This entry finds the biaxial strain in the (0001) plane at which the effective hole mass of Cs2Al2SO3 (R-3m) reaches 1.868 mₑ, within 0.004 mₑ. Calculations with LDA in SIESTA supply each value. The calculations use crystal structures relaxed beforehand with another method, PBE. Only the settings -0.75, 0, +0.75 and +1.5 % are available for this search.

The first run, at 0 %, gives 1.843 mₑ. The result lies below the target. A second run at +0.75 % shows the direction and gives 1.808 mₑ. A straight line through the last two runs reaches the target at about -0.54 %. The nearest available setting is -0.75 %, and it gives 1.868 mₑ. This meets the target of 1.868 mₑ within the tolerance, so no further run follows.